**Finding the strain along [110] under uniaxial stress that gives Ta2ZnO6 (P4_2/mnm) a target volume per atom**

Target: a volume per atom of 11.74 Å³ ± 0.01 Å³ for Ta2ZnO6 (P4_2/mnm). The setting varied is strain along [110] under uniaxial stress, and each run is a PET-OMat-S calculation in UPET 0.3.1. The available settings are limited to -2.4, -1.6, -0.8 and 0 %.

Run 1 is at 0 % and gives 11.87 Å³.

The current value is too high, and stretching a crystal usually gives it more volume. The search therefore continued with −1.6 %, which produced 11.74 Å³.

This meets the target within the tolerance, and the search finished after two runs.